A search among crystals of three elements for a given formation energy

Among 11 crystals of three elements, a crystal with a formation energy of -2.561 eV/atom, within 0.080 eV/atom, is sought. Each candidate is calculated in turn with SevenNet-0+D3(BJ) using SevenNet. For each candidate, the mean nearest-neighbour distance from previous calculations is given in the table below.

| candidate | mean nearest-neighbour distance (Å) |
|---|---|
| ZrSO (P2_13) | 2.27 |
| ZnSiN2 (R-3m) | 1.98 |
| SnSiO4 (Cmmm) | 1.85 |
| Zn4CdSe5 (I-4m2) | 2.48 |
| Au2IBr (I4_1md) | 2.49 |
| MnCdSe2 (R3m) | 2.55 |
| Si3SnO8 (C2) | 1.66 |
| Mg4TeSe3 (P3m1) | 2.59 |
| ZrTiO4 (R-3m) | 2.08 |
| Zn3CdO4 (Cm) | 2.01 |
| Lu2InN3 (Immm) | 2.34 |

In earlier results for crystals of three elements, the formation energy is mostly higher when the mean nearest-neighbour distance is larger. This relation is used to select the next candidate. For SnSiO4, the first candidate, the formation energy comes out as -2.164 eV/atom. With the result too high, the search turns to a smaller mean nearest-neighbour distance. Si3SnO8, with 1.66 Å, gives -2.484 eV/atom. This lies inside the tolerance, which identifies this crystal as the one sought.